The objective was an effective hole mass of 0.335 mₑ, within 0.040 mₑ, from one of 10 crystals that contain arsenic. Candidates were calculated one after another in SIESTA with PBE+D3(BJ). Values of band gap for all candidates, taken from previous calculations, were as follows.

\begin{tabular}{lrr}
\hline
candidate & structure & band gap (eV) \\
\hline
CsRbAs2O4 & Pmc2\_1 & 3.59 \\
K5Sr2As3 & I4/mmm & 0.36 \\
Al2Ga2SbAs3 & Cm & 0.76 \\
Al3GaSb2As2 & Pmm2 & 0.65 \\
Ga5InAs5P & Cm & 0.32 \\
KSr2AsBr2 & P-6m2 & 0.82 \\
Al7SbAs2P4 & Cm & 0.73 \\
KSr2AsCl2 & P-6m2 & 0.72 \\
Al4As3P & Pm & 1.69 \\
Al2GaInSb2As2 & Pmm2 & 0.30 \\
\hline
\end{tabular}

Earlier results for crystals that contain arsenic showed that those with a larger band gap mostly had a larger effective hole mass. This trend was used to choose the next candidate.

Run one was done for Al2GaInSb2As2 and gave 0.084 mₑ. Too low. The next candidate, Al3GaSb2As2, had a larger band gap (0.65 eV) and gave 0.152 mₑ. A straight line through the last two results put the target at a band gap of about 1.59 eV. Of the remaining candidates, Al4As3P came nearest (1.69 eV) and gave 0.320 mₑ. This crystal matched the requirement, and the search ended after three runs.